The aim was to find the biaxial strain in the (001) plane for which the density of TaAl3 (I4/mmm) equals 6.88 g/cm³ within 0.02 g/cm³. All runs used MACE-MPA-0 in MACE. Calculations are available only at the following settings: -1, 0, +1 and +2 %.

The first run, at 0 %, gives 7.11 g/cm³. Because stretching a crystal usually lowers its density, a value that is too high indicates on which side the target lies. The next run was therefore made at +1 % and yielded 7.00 g/cm³.

A linear estimate from the last two results places the target near +2.1 %. At the closest available setting, +2 %, we obtain 6.89 g/cm³. This agrees with the target of 6.88 g/cm³ within the tolerance, and the search ends after three runs.